Target: a minimum direct gap of 6.68 eV ± 0.20 eV, among 12 crystals of three elements. Each minimum direct gap is calculated individually with G0W0@LDA in ABINIT. The crystal structures were relaxed beforehand with PBE. The candidates and their known mean atomic masses are listed here.

<table>
<tr><th>candidate</th><th>mean atomic mass (u)</th></tr>
<tr><td>KMgAs (P4/nmm)</td><td>46.11</td></tr>
<tr><td>ScTaO4 (P-4m2)</td><td>48.32</td></tr>
<tr><td>Al2GaN3 (P3m1)</td><td>27.62</td></tr>
<tr><td>TaAgO3 (cubic perovskite)</td><td>67.36</td></tr>
<tr><td>ScHF2 (P4/mmm)</td><td>20.99</td></tr>
<tr><td>NaAu3Se2 (P-3m1)</td><td>128.64</td></tr>
<tr><td>HfSiO4 (Cmmm)</td><td>45.10</td></tr>
<tr><td>KNO3 (R3m)</td><td>20.22</td></tr>
<tr><td>ZrPbS3 (P4mm)</td><td>78.92</td></tr>
<tr><td>AlBN2 (P3m1)</td><td>16.45</td></tr>
<tr><td>SrTiO3 (P4mm)</td><td>36.70</td></tr>
<tr><td>YAlN2 (P4/mmm)</td><td>35.98</td></tr>
</table>

Previous results for crystals of three elements show mean atomic mass and minimum direct gap moving in opposite directions in most cases, with a higher mean atomic mass usually paired with a smaller minimum direct gap. This guides the selection.

First, YAlN2 is calculated, giving a minimum direct gap of 0.71 eV. The value falls short. AlBN2, with a lower mean atomic mass of 16.45 u, is tried next and gives 6.55 eV. This is the crystal the search was looking for.